Biaxial strain in the (0001) plane as a control on the basal-plane phonon-limited resistivity at 300 K of PdTe2 (CdI2 type)

We ask at which biaxial strain in the (0001) plane the basal-plane phonon-limited resistivity at 300 K of PdTe2 (CdI2 type) reaches 18.08 μΩ cm, within 0.10 μΩ cm, and answer this with PBEsol calculations in the unnamed code. Calculations are available only at the following settings: 0, +1, +2 and +3 %.

A first calculation at 0 % gives a value of 16.76 μΩ cm. Starting from an end setting, the search obtained a value below the target, so only settings on the opposite side remain under consideration. Of these, +1 % is taken next and gives 17.14 μΩ cm.

A linear estimate from the last two results places the target near +3.5 %. We therefore run at +3 %, the closest available setting, and obtain 19.62 μΩ cm. From a linear estimate based on the last two runs, the target should lie near +1.8 %. A run at the nearest available setting, +2 %, gives 18.11 μΩ cm. This meets the target of 18.08 μΩ cm within the tolerance, which concludes the search after four runs.